We search for the biaxial strain in the (001) plane that brings the mean nearest-neighbour distance of SiGe2 (I-4m2) to 2.409 Å within 0.002 Å, using Tersoff in LAMMPS. Runs are available at -1, 0, +1 and +2 % and at no other setting.

The search begins at +2 %, which gives 2.430 Å. The value so far is too high. Since stretching a crystal usually moves its atoms apart, the search moves to 0 %, which gives 2.410 Å. This is within the tolerance, so the search ends.